## Adjusting biaxial strain in the (110) plane to reach a chosen mean nearest-neighbour distance in TiO2 (I4_1/amd)

Which biaxial strain in the (110) plane brings the mean nearest-neighbour distance of TiO2 (I4_1/amd) to 1.939 Å, within 0.001 Å? Calculations with PBEsol, done in Quantum ESPRESSO 7.5, settle this. Calculations can be done at 0, +1.5, +3 and +4.5 % and at no other setting.

The first run, at 0 %, gives 1.929 Å. The value so far is too low. Since stretching a crystal usually moves its atoms apart, the next setting is +1.5 %. It gives 1.934 Å. From the last two runs, a straight line puts the target at about +3.0 %. At +3 %, the closest setting, the run gives 1.939 Å. This is within the tolerance. The search ends.